Among 10 crystals that contain caesium, the aim is to find a crystal with an effective electron mass of 0.13 mₑ, within 0.01 mₑ. Each candidate is calculated in turn, using r2SCAN in VASP 6.6.1.

For each candidate, the band gap is known from previous calculations. The values are as follows.

| candidate | structure | band gap (eV) |
|---|---|---|
| CsCuCl2 | Cmcm | 2.45 |
| Cs2PtC2 | P-3m1 | 1.33 |
| Cs2AgBiCl6 | Fm-3m | 2.18 |
| Cs2SnBr6 | Fm-3m | 1.82 |
| Cs2GeH6 | Fm-3m | 1.95 |
| Cs3CuO | P6_3/mmc | 1.70 |
| CsTlF3 | Fm-3m | 2.49 |
| Cs2CdSnBr2Cl4 | I4/mmm | 1.86 |
| Cs2TiCl6 | Fm-3m | 2.59 |
| CsSnBrCl2 | P4/mmm | 0.70 |

The choice is guided by earlier results for crystals that contain caesium, where the effective electron mass is mostly larger when the band gap is larger.

The search starts with Cs2PtC2, and the calculation gives 0.33 mₑ.

This is too high, so the next candidate should have a smaller band gap. The choice is CsSnBrCl2, whose band gap is 0.70 eV, and it gives 0.13 mₑ.

Since the result lies within the tolerance around the target of 0.13 mₑ, this crystal is the one sought, and the search is complete.